### The minimum direct gap of crystals of two elements and the selection of a candidate

We looked for a crystal with a minimum direct gap of 3.3 eV, within 0.2 eV, among 11 crystals of two elements. Each candidate was calculated in turn with SCAN in VASP. The calculations started from structures that had already been relaxed with PBEsol.

The mean atomic mass of each candidate was already known and is listed in the following table.

| candidate | mean atomic mass (u) |
|---|---|
| ZrO2 (P4_2/mnm) | 41 |
| SiO2 (P4_32_12) | 20 |
| TiO2 (P4_2/mnm) | 27 |
| PbTe (rock salt) | 167 |
| HfO2 (P4_2/mnm) | 70 |
| TeO2 (P2_12_12_1) | 53 |
| SiO2 (P3_121) | 20 |
| HfSe2 (rutile) | 112 |
| RuS2 (Pa-3) | 55 |
| CdS2 (Pa-3) | 59 |
| Mg2Ge (antifluorite) | 40 |

Earlier results for crystals of two elements had shown that those with a higher mean atomic mass mostly had a smaller minimum direct gap, and this guided the choice.

The first candidate was RuS2, whose minimum direct gap came out at 1.1 eV. As the value was below the target, SiO2 (P3_121) was calculated next, having a lower mean atomic mass, 20 u. It gave 6.7 eV. By a linear estimate through the last two results, the target lay at a mean atomic mass of about 41 u. Of those not yet calculated, ZrO2, at 41 u, came closest. It gave 4.1 eV. A straight line through the last two results put the target at a mean atomic mass of about 47 u. Of the candidates left, TeO2 came nearest, at 53 u, and it gave 3.3 eV. This met the target: TeO2 gave 3.3 eV, and no further candidates were needed.